This search looked for a crystal among 8 films with (11-20) faces whose ionisation energy was 7.4 eV to within 0.1 eV. Each candidate was calculated separately with optB88-vdW in CP2K 2026.2.

Earlier calculations had already given band gap for every candidate. These values are listed below.

```
candidate             crystal structure                   film  band gap (eV)
InAlSb2(11-20)                     P3m1                  6.7 Å           0.60
Y2ScAlO6(11-20)                       –  8 Å, O at the surface           3.65
Si2GeC(11-20)                    P6_3mc                  6.9 Å           0.50
Li2ClF(11-20)                      P3m1                 10.7 Å           5.44
Y6Sc3Al3S4O14(11-20)                  –  8 Å, S at the surface           2.96
CdTe(11-20)                    wurtzite                  9.2 Å           1.58
RbLaS2(11-20)                      R-3m                  8.5 Å           2.37
ZnCdTeSe(11-20)                     R3m                  6.4 Å           1.46
```

Among films with (11-20) faces, a larger band gap had mostly gone with a higher ionisation energy in earlier results, and the choice was guided by this. RbLaS2(11-20) was calculated first and gave 4.4 eV. Since the last result fell short of the target, Li2ClF(11-20) was tried next, as its band gap of 5.44 eV was larger. It gave 7.4 eV. This crystal was accepted as the one sought, which ended the search.